I want the maximum zone-centre phonon frequency without LO shift of AlInP2 (P-4m2) to come to 407.2 cm⁻¹, within 0.7 cm⁻¹, and I search for the biaxial strain in the (001) plane that achieves this with PET-MAD-S 1.6 calculations in UPET. Keep in mind that the calculations cover just -0.8, 0, +0.8 and +1.6 %. Values in between were not computed.

My first run, at +1.6 %, gives 397.5 cm⁻¹. My first run already used a setting at one end of the range, and its value came out too low. That leaves only settings on one side, so I try +0.8 % next. It gives 402.2 cm⁻¹.

By a straight line through the two most recent points, the target lies at about −0.05 %. At 0 %, the closest setting I can use, I get 406.9 cm⁻¹. This is within the tolerance of the target, so I stop here after three runs.

All runs from this section appear in the table below, in the same order as I made them.

| strain (%) | max. phonon at Γ, no LO shift (cm⁻¹) |
|---|---|
| 1.6 | 397.5 |
| 0.8 | 402.2 |
| 0 | 406.9 |